This experiment determines, with HSE06@PBE in GPAW 26.7.0, the biaxial strain in the (110) plane at which Al2GaAs3 (I-4m2) has a minimum direct gap within 0.01 eV of 1.83 eV. Geometries were taken from a prior relaxation with LDA. Only the settings 0, +1, +2 and +3 % are available for the calculations.

First setting: 0 %. Result: 2.12 eV. The first run used an end setting of the range and its result was too high, so only settings on one side remain. The next is +2 %, which gives 1.95 eV. Drawing a straight line through the two latest results puts the target near +3.4 %, so the next run is at +3 %. It gives 1.84 eV. This is within the tolerance, and the search ends.